I looked for a crystal with a longitudinal speed of sound of 3.33 km/s, within 0.05 km/s, among 11 crystals that contain iodine, working through them one at a time with PBEsol in VASP. For each candidate, the volume per atom is known from earlier calculations. Here they are:

| candidate | structure | volume per atom (Å³) |
|---|---|---|
| Cu4IBr3 | P-43m | 22.925 |
| CsGeI2Br | P4/mmm | 37.994 |
| Cs2PtI6 | Fm-3m | 39.899 |
| Cs2TeICl5 | I4mm | 34.117 |
| Na2IBr | P4/mmm | 29.503 |
| AgAuI2 | R3m | 32.869 |
| MgScSe2I | P2/m | 27.165 |
| Cs2IBrO6 | Cm | 19.595 |
| CsNa3I4 | Pm-3m | 41.087 |
| PbIF | P4/nmm | 26.108 |
| K2IBrO6 | R3m | 16.947 |

Among crystals that contain iodine, a larger volume per atom has mostly gone with a lower longitudinal speed of sound in earlier results, which helped decide which candidate to try. I started with Cs2PtI6, whose longitudinal speed of sound came out at 1.84 km/s. That is too low, so next I took a crystal with a smaller volume per atom: K2IBrO6, whose volume per atom is 16.947 Å³. It gave 3.37 km/s. That makes this crystal the one being looked for, and the search stops here.